Calculations with PET-MAD-S 1.6 in UPET were made for one candidate after another, to find among 12 crystals that contain mercury one with a basal-plane lattice thermal conductivity at 300 K of 2.06 W/(m K) within 0.07 W/(m K). The following table gives the transverse speed of sound of the candidates, as found in earlier calculations.

| candidate | structure | transverse speed of sound (km/s) |
|---|---|---|
| CaHgF4 | P4/nmm | 2.198 |
| Al2HgTe4 | I-4 | 1.790 |
| Cd2HgSeS2 | I-4m2 | 1.527 |
| Zn3Hg3Se2S4 | P3m1 | 1.781 |
| MgHg4S5 | I-4m2 | 1.449 |
| BeHgS2 | P3m1 | 2.251 |
| CdHgS2 | P3m1 | 1.499 |
| ZnHgS2 | P3m1 | 1.825 |
| CaHgF4 | P4/mmm | 2.238 |
| HgAl2Se4 | I-4 | 2.046 |
| Al2HgS4 | I-4 | 2.440 |
| MgHgSe2 | P-4m2 | 1.656 |

Since earlier results for crystals that contain mercury had mostly paired a higher transverse speed of sound with a higher basal-plane lattice thermal conductivity at 300 K, this relation was used to pick the next candidate. MgHgSe2 was calculated first and gave 1.78 W/(m K). Since the value was below the target, the search moved to a higher transverse speed of sound with Zn3Hg3Se2S4, at 1.781 km/s, which gave 1.60 W/(m K). Contrary to the rule of thumb, Zn3Hg3Se2S4 gave a result further from the target. The transverse speed of sound evidently did not decide everything, and the search continued. Since the value was below the target, the search moved to a higher transverse speed of sound with HgAl2Se4, at 2.046 km/s, which gave 2.12 W/(m K). The result matched the target of 2.06 W/(m K) within the tolerance, so this crystal was the one sought.